Among 10 crystals of space group R32 that contain gold, a crystal with a lattice parameter a of 4.99 Å, within 0.10 Å, was sought. Candidates were calculated one after another with PET-OMat-S in UPET 0.3.1. The known values of mean atomic mass for the candidates were:

\begin{tabular}{lr}
\hline
candidate & mean atomic mass (u) \\
\hline
Au5Sn & 184 \\
Ag2Au3Bi & 169 \\
Au5Sb & 184 \\
Au5Bi & 199 \\
GaAu5 & 176 \\
ZnAu5 & 175 \\
AlAu5 & 169 \\
Fe3Au3O8 & 63 \\
In5Au6Bi & 164 \\
Co3Au3O8 & 64 \\
\hline
\end{tabular}

Since earlier results for crystals of space group R32 that contain gold had mostly paired a higher mean atomic mass with a smaller lattice parameter a, this relation was used to pick the next candidate.

The first candidate, Co3Au3O8, gave a lattice parameter a of 7.88 Å. This was too high, so a crystal with a higher mean atomic mass came next: ZnAu5, with 175 u. It gave 5.06 Å. This crystal met the tolerance, and the search stopped after two runs.